## Choice of thickness of a film with (100) faces for a target surface energy in HfO2 (P4_2/nmc)

Problem: at which thickness of a film with (100) faces does the surface energy of HfO2 (P4_2/nmc) reach 1.230 J/m², within 0.010 J/m²? Calculations with PBEsol in VASP 6.6.1 answer this. Only the following settings are available for calculation: 3.6, 7.1, 10.7 and 14.2 Å.

The search begins at 3.6 Å, where the value is 1.030 J/m².
The first run used a setting at one end of the range, and its value was too low. Only settings on one side remain, so the next run uses 10.7 Å. It gives 1.233 J/m².
This meets the target 1.230 J/m² within the tolerance. The search ends, having taken two runs.